# Finding the share of Cl replaced by Br that gives CuCl (zinc blende) its wanted mean nearest-neighbour distance

For CuCl (zinc blende), we search for the share of Cl replaced by Br that brings the mean nearest-neighbour distance to 2.289 Å, within 0.003 Å. Each run uses PET-OMAD-S+D3(BJ) in UPET. The available runs use 0, 25, 50, 75 and 100 %, and nothing lies in between.

At 100 %, the first calculation yields 2.390 Å. The search starts at the end of the available range, but the value there is too high. As a result, every remaining candidate lies on one side, and 75 % comes next. It yields 2.310 Å. The value moves toward the target without reaching it. A run further on, at 25 %, returns 2.279 Å. A straight line through the last two runs reaches the target at about 41 %. The nearest available setting is 50 %, and it gives 2.295 Å. No available setting meets the target of 2.289 Å. The neighbouring settings 25 % and 50 % bracket it, yet both miss the tolerance. Of the two, 50 % comes closest at 2.295 Å, and a linear interpolation places the target near 41 %.